Searching films that contain sulfur for a specified electron affinity

Among 11 films that contain sulfur, one with an electron affinity of 3.596 eV to within 0.090 eV is sought. Candidates are calculated one after another, using PBE0@PBE in GPAW. Structural relaxation preceded the calculations and was carried out with PBE.

For each candidate, the band gap from earlier calculations is given in the following table.

```
candidate         crystal structure    film  band gap (eV)
Ge4Se5S3(100)                    C2   5.1 Å            3.0
SrS(110)                  rock salt   8.6 Å            3.9
Al2SeS(100)                  Pmn2_1   9.4 Å            2.4
BaSeS(010)                       Cc   4.9 Å            3.5
PtS(101)                   P4_2/mmc  15.3 Å            2.2
Zn3TeSeS(11-20)                P3m1   4.1 Å            4.2
Cd3TeSeS(100)                  Imm2   8.9 Å            2.6
SnPbTeS(11-20)                  R3m   6.6 Å            1.4
Pb2SeS(110)                  P4/mmm  12.2 Å            2.3
La2SO2(11-20)                 P-3m1   6.1 Å            4.1
Ba4In2Te2S5(100)             P4/mbm   8.5 Å            3.7
```

Earlier results for films that contain sulfur show that those with a larger band gap mostly have a smaller electron affinity. This guides the choice of candidates.

1. For the first candidate, Pb2SeS(110), the electron affinity comes out as 2.853 eV.
2. The result is too low. The next candidate therefore has a smaller band gap: SnPbTeS(11-20), at 1.4 eV, which gives 3.609 eV.

This meets the target within the tolerance, and the crystal sought is thus identified.